**Matching a target bulk modulus within crystals of space group P-4m2**

Which of these 12 crystals of space group P-4m2 reaches a bulk modulus of 72.08 GPa (within 3.00 GPa)? We check one candidate after another with PET-OMAD-S calculations in UPET 0.3.1. Here is the mean nearest-neighbour distance of each candidate, taken from earlier calculations.

| candidate | mean nearest-neighbour distance (Å) |
|---|---|
| Al3GaSb4 | 2.66 |
| AlGa2InAs4 | 2.48 |
| LuZnAlC2 | 2.18 |
| Mg2NiAgSb2 | 2.65 |
| Al4Cu11Ag | 2.56 |
| ZnCdO2 | 2.03 |
| GaAl3As4 | 2.46 |
| In4AsP3 | 2.56 |
| Ga4AsP3 | 2.37 |
| Ge3C | 2.15 |
| Al4AsP3 | 2.38 |
| Si2GeC | 2.06 |

To choose among the candidates, we lean on earlier results for crystals of space group P-4m2. In those, a larger mean nearest-neighbour distance mostly came with a lower bulk modulus.

1. First up is Al3GaSb4, with a bulk modulus of 47.42 GPa.
2. That is too low. The next candidate, AlGa2InAs4, has a smaller mean nearest-neighbour distance (2.48 Å) and gives 61.74 GPa.
3. From the last two results, a straight line suggests a mean nearest-neighbour distance of about 2.35 Å. Among the remaining crystals, Ga4AsP3 with 2.37 Å is closest. It gives 74.35 GPa.

So this crystal matches within the tolerance, and the search stops here.